### Screening of crystals that contain titanium for a given elastic constant C44

This report covers a search among 13 crystals that contain titanium for an elastic constant C44 of 189 GPa within 5 GPa. Each candidate is calculated separately with PBEsol in the unnamed plane-wave code. Earlier calculations give the following values of volume per atom for the candidates.

<table>
<tr><th>candidate</th><th>structure</th><th>volume per atom (Å³)</th></tr>
<tr><td>Ti2VC3</td><td>I4/mmm</td><td>9.48</td></tr>
<tr><td>Ti2CO</td><td>R-3m</td><td>9.77</td></tr>
<tr><td>Ti2Mo2CN</td><td>I-4m2</td><td>12.37</td></tr>
<tr><td>TiVGe</td><td>P4/nmm</td><td>14.63</td></tr>
<tr><td>TiNb2CN2</td><td>I4/mmm</td><td>10.38</td></tr>
<tr><td>TiAl5Ir</td><td>P4/mmm</td><td>16.05</td></tr>
<tr><td>HfTiGe</td><td>P4/nmm</td><td>17.78</td></tr>
<tr><td>TiTaNb2C4</td><td>I-4m2</td><td>10.74</td></tr>
<tr><td>TiGaRu2</td><td>P4/mmm</td><td>13.65</td></tr>
<tr><td>Ba3ZrTi2O9</td><td>P-3m1</td><td>13.16</td></tr>
<tr><td>TiNiWMo</td><td>F-43m</td><td>14.26</td></tr>
<tr><td>TiRuWC</td><td>P6_3mc</td><td>12.45</td></tr>
<tr><td>Ti2TaBi</td><td>P4/mmm</td><td>18.35</td></tr>
</table>

Earlier results for crystals that contain titanium show that those with a larger volume per atom mostly have a lower elastic constant C44. This guides the choice of candidates. TiNiWMo is calculated first and gives 100 GPa. The value falls short of the target. Next is Ti2VC3, which has a smaller volume per atom (9.48 Å³). Result: 188 GPa. That matches the target of 189 GPa, so this crystal is the one sought. The search is complete after two runs.